This section identifies which of 14 crystals that contain antimony has an effective electron mass of 0.411 mₑ, within 0.040 mₑ. The effective electron mass is calculated for one candidate at a time with PBE in GPAW. The table below lists the band gap of each candidate, taken from earlier calculations.

| candidate | band gap (eV) |
|---|---|
| Al4GaSb5 (Cm) | 0.90 |
| Al2Ga2SbAs3 (Cm) | 0.36 |
| Al4SbAs2P (Amm2) | 0.72 |
| Na2BiSbO6 (R3) | 1.58 |
| SrTaSbO6 (F-43m) | 2.79 |
| BiSbTe3 (Pmc2_1) | 0.41 |
| BaSrMg4Sb4 (P-3m1) | 0.90 |
| Fe2SbAsS2 (Pc) | 0.63 |
| KV2SbO8 (R-3) | 2.71 |
| Al3SbAs2 (Imm2) | 1.14 |
| AlGaSbAs (I2_12_12_1) | 0.57 |
| Al3Ga2Sb3As2 (Cm) | 0.36 |
| Al5GaSb2As4 (P1) | 0.88 |
| Al4SbAs3 (Cm) | 0.97 |

The choice of candidates rests on a trend seen in earlier results for crystals that contain antimony, where a larger band gap mostly comes with a larger effective electron mass. AlGaSbAs is taken first and gives 0.044 mₑ. A result below the target calls for a crystal with a larger band gap. The next candidate, Al4SbAs3 (0.97 eV), gives 0.108 mₑ. Since the result is too low, Al3SbAs2 is chosen next for its larger band gap (1.14 eV). Its calculation yields 0.341 mₑ. The value lies below the target. The search therefore moves to Na2BiSbO6, with a larger band gap of 1.58 eV, and obtains 0.426 mₑ. This crystal is therefore the one sought, and the search ends.